At which biaxial strain in the (001) plane does the in-plane stress of InFePN (Pmm2) reach -3.40 GPa, within 0.60 GPa? Calculations with PBEsol in VASP 6.6.1 answer this. Results can be obtained at -3, -1.5, +1.5 and +3 % only.

The first run is at -3 % and gives -6.89 GPa. So far the value is too low. It is known that more stretching needs more tensile stress. This points to +1.5 % as the next setting. The result is 3.12 GPa. A straight line through the last two runs reaches the target near -1.4 %. The nearest available setting is -1.5 %, which gives -3.70 GPa. This is within the tolerance of the target. The search ends with three runs in total.